## Setting the minimum direct gap of Al2GaInS5O (P1) by variation of biaxial strain in the (001) plane

At which biaxial strain in the (001) plane does the minimum direct gap of Al2GaInS5O (P1) reach 1.788 eV, within 0.040 eV? This is determined by calculations with PBEsol in the unnamed plane-wave code. Runs are possible only at the following settings: -3, -1.5, 0, +1.5 and +3 %.

The first run is made at 0 %. Result: 1.471 eV. Result too low. A second setting, +1.5 %, is tested to fix the direction. It gives 1.268 eV. A straight line through the last two runs reaches the target at about -2.3 %. The nearest available setting, -3 %, gives 1.773 eV. This falls within the tolerance, so no further settings were tried.